Steering the Fermi velocity of CuPt (R-3m) with the pressure

The goal is to find the pressure at which the Fermi velocity of CuPt (R-3m) comes to 7.895 ×10⁵ m/s, give or take 0.020 ×10⁵ m/s. The tool for this is PBEsol, run in the unnamed code. The calculations could be run only at 0, 5, 10, 15 and 20 GPa.

At 0 GPa, the first calculation yields 7.469 ×10⁵ m/s. Starting at one end of the range gave a value below the target. The search can now only go in one direction. It continues with 5 GPa. The result there is 7.590 ×10⁵ m/s.

That was the right direction, just too short a step. So we push on to 10 GPa. The result is 7.704 ×10⁵ m/s. Following a straight line through the last two points leads to about 18.4 GPa. The nearest setting on offer is 20 GPa, and it yields 7.908 ×10⁵ m/s. It lies within the tolerance of the target. No further run is needed.